At what thickness of a film with (010) faces does the ionisation energy of Al2GaInSb2P2 (Cm) reach 5.52 eV, within 0.03 eV? Calculations with r2SCAN in VASP 6.6.1 are used to answer this. Calculations are available only at 4.1, 6.2, 8.3 and 10.4 Å.

The search begins at 6.2 Å, with a result of 5.17 eV. The result is too low. With only one point the direction is unknown, so the next run is at 8.3 Å, giving 4.91 eV. The last step went in the wrong direction, so the next run is at 4.1 Å, on the other side. It gives 5.52 eV. This run is within the tolerance, and the search concludes after three runs.

All runs from this section are summarized below in chronological order.

```
thickness (Å)	ionisation energy (eV)
6.2	5.17
8.3	4.91
4.1	5.52
```